Screening point defects in crystals that contain aluminium for a chosen substitution energy

The aim was to find, among 12 point defects in crystals that contain aluminium, one whose substitution energy is 2.85 eV to within 0.09 eV. I used PET-OMat-S in UPET 0.3.1 and calculated one candidate at a time.

The table below lists the distance to the site's neighbours of each candidate, taken from earlier calculations.

```
candidate   crystal structure                      defect  mean distance to neighbours (Å)
Al2GaInO6                  Cm  Pb-doped, cell of 40 atoms                             2.28
AlInAsP                  Pmm2  Sn-doped, cell of 32 atoms                             2.62
BaCaAl8                  Cmmm  Cs-doped, cell of 40 atoms                             3.54
Mn3Al10              P6_3/mmc  Co-doped, cell of 26 atoms                             2.62
TaNbAl6                P4/mmm  Zr-doped, cell of 32 atoms                             2.87
ZnAl                  WC type  Ag-doped, cell of 36 atoms                             2.86
MnAl2FeRh4             P4/mmm  Zn-doped, cell of 32 atoms                             2.63
Al4Te2SeS                  Pm   P-doped, cell of 32 atoms                             2.32
Al5Ni3                   C2/m  Ga-doped, cell of 32 atoms                             2.67
AlP                  wurtzite  Ge-doped, cell of 36 atoms                             2.42
AlGaAsN                  Pmm2  Si-doped, cell of 32 atoms                             2.45
Ti2AlPt2P                 R3m  Co-doped, cell of 24 atoms                             2.45
```

I relied on a trend seen in earlier results for point defects in crystals that contain aluminium: where the distance to the site's neighbours is larger, the substitution energy mostly falls. For the first candidate, Si-doped AlGaAsN, the substitution energy is 1.38 eV. Too low, so I looked for a smaller distance to the site's neighbours and took P-doped Al4Te2SeS (2.32 Å). The result is 1.42 eV. The result lies below the target, so the next candidate was Pb-doped Al2GaInO6, with a smaller distance to the site's neighbours of 2.28 Å. Its result is 2.84 eV. This is the crystal sought, with a value that matches 2.85 eV within the tolerance.